We searched for the pressure that brings the lattice parameter a of LaNb2AgO7 (I-4m2) to 3.8774 Å within 0.0020 Å, using PBEsol in VASP. The calculations are limited to 0, 2.5, 5, 7.5 and 10 GPa.

The first run, at 7.5 GPa, gives 3.8378 Å. 5 GPa is run next, because the value is too low and pressure usually shortens the lattice parameters. It gives 3.8484 Å.

A straight line through the last two runs reaches the target near -1.8 GPa. The nearest available setting, 0 GPa, gives 3.8762 Å. After three runs, 0 GPa gives 3.8762 Å, which meets the target.